Tuning the mean nearest-neighbour distance of LiBr (rock salt) by share of Br replaced by I

We search for the share of Br replaced by I that brings the mean nearest-neighbour distance of LiBr (rock salt) to 2.9031 Å within 0.0100 Å, using PBEsol in Quantum ESPRESSO 7.5. Runs are available at 0, 25, 50, 75 and 100 % and at no other setting.

A first calculation at 0 % gives 2.7054 Å. Because the first run sits at an extreme setting and falls short of the target, every remaining candidate lies on one side of it. The next run uses 25 % and yields 2.7783 Å. Drawing a straight line through the last two results places the target near 68 %. We take 75 %, the nearest setting we can use, and obtain 2.9000 Å. This meets the target: at 75 %, the value is 2.9000 Å, after three runs in total.